From a set of 10 crystals of the Cu3Au type, a crystal with a bulk modulus of 110.30 GPa (tolerance 8.00 GPa) is sought. The calculations are carried out with PBE in SIESTA, for one candidate at a time. Previous calculations give the following values of the mean nearest-neighbour distance for the candidates.

```
candidate  mean nearest-neighbour distance (Å)
TiZn3                                     2.75
Ti3Ag                                     2.90
Mg3Bi                                     3.27
Mg3In                                     3.19
InCd3                                     3.22
Ru3W                                      2.73
NbZn3                                     2.77
FePt3                                     2.77
Au3As                                     2.98
Mg3Hg                                     3.09
```

Previous results for crystals of the Cu3Au type suggest that the bulk modulus is mostly lower when the mean nearest-neighbour distance is larger, and the candidates are chosen accordingly.

NbZn3 is taken as the starting candidate, and its bulk modulus is found to be 138.91 GPa. With the value too high, Ti3Ag is chosen next for its larger mean nearest-neighbour distance of 2.90 Å. The calculation returns 118.14 GPa. This crystal therefore meets the target of 110.30 GPa within the tolerance and is the one sought.